**Searching crystals of four elements for a target transverse speed of sound**

Using UPET with PET-OMat-S, we calculate the transverse speed of sound of 12 crystals of four elements one at a time, until one reaches 3.057 km/s within 0.090 km/s.

Below, each candidate is listed with its volume per atom from earlier calculations.

```json
[
  {"candidate": "CoCu2PbSe4 (I-42m)", "volume per atom (Å³)": 23.6},
  {"candidate": "Y3Au3Se5S (R3)", "volume per atom (Å³)": 27.4},
  {"candidate": "AlGa2As2N (Cm)", "volume per atom (Å³)": 18.8},
  {"candidate": "TiTa2NbO8 (Cmm2)", "volume per atom (Å³)": 11.8},
  {"candidate": "HfTiNbN3 (I4mm)", "volume per atom (Å³)": 10.9},
  {"candidate": "Hf2WGeO8 (P2)", "volume per atom (Å³)": 14.3},
  {"candidate": "Cr4GaInC2 (P-6m2)", "volume per atom (Å³)": 12.0},
  {"candidate": "Co3IrSi3Ge (R3)", "volume per atom (Å³)": 12.0},
  {"candidate": "MgCdHgS3 (P3m1)", "volume per atom (Å³)": 25.4},
  {"candidate": "Si3Ge2PbC2 (P3m1)", "volume per atom (Å³)": 18.1},
  {"candidate": "NiCuSbAs (P3m1)", "volume per atom (Å³)": 17.1},
  {"candidate": "SiGePbC (I2_12_12_1)", "volume per atom (Å³)": 19.7}
]
```

The choice is guided by earlier results for crystals of four elements: where the volume per atom is larger, the transverse speed of sound is mostly lower. The first candidate is MgCdHgS3, with a transverse speed of sound of 1.903 km/s. The value lies below the target. Next is Si3Ge2PbC2, whose volume per atom of 18.1 Å³ is smaller, and it gives 3.115 km/s. The search is therefore over: this crystal meets 3.057 km/s.